Selecting from crystals of space group Cm by band gap

Which of 14 crystals of space group Cm has a band gap of 1.19 eV, within 0.06 eV? We calculate the band gap for one candidate at a time, with PBE in PySCF. The geometries are those relaxed with PBEsol, not with the method used for the values. The table gives the known mean atomic mass of each candidate.

```
candidate       mean atomic mass (u)
Cd2Sn2Pb2TeSe5                   117
Al3As2P                           44
Ge2Sb2Te3Se2                     103
SnTeSe                           108
SnSeS                             77
Cd3HgTe4                         131
AlInB2Sb4                         81
CsK3S6                            44
Al2AsP                            40
TaNb3As2P2                        84
HfGeSn2N4                         68
Ge2Sb2Te5                        114
Ge2Bi2Te5                        133
Al3InAs4                          62
```

Among crystals of space group Cm, a higher mean atomic mass mostly goes with a smaller band gap, as earlier results show. This guides our next pick.

1. We start with SnSeS. The result is 0.45 eV.
2. We need a higher value, so we move to a lower mean atomic mass. Al2AsP has 40 u and gives 1.49 eV.
3. We need a lower value, so we move to a higher mean atomic mass. Al3InAs4 has 62 u and gives 1.27 eV.
4. A straight line through the two latest results points to a mean atomic mass near 70 u. The remaining candidate closest to this is HfGeSn2N4 (68 u). The calculation yields 1.20 eV.

This crystal meets the target. No further calculation is needed.